The task is to find the biaxial strain in the (11-20) plane at which Ti5Ge3 (P6_3/mcm) has a mean nearest-neighbour distance of 2.5713 Å, to within 0.0020 Å. Calculations with MACE-MPA-0, run in MACE 0.3.16, are used for this. The admissible settings are -3, -2, -1 and 0 %, and no values between them are computed.

We begin at 0 %, which yields 2.5976 Å. So far the value is too high. It is known that stretching a crystal usually moves its atoms apart. The search therefore moves to −2 %, with the result 2.5709 Å. This agrees with the target of 2.5713 Å to within the tolerance, which ends the search after two runs.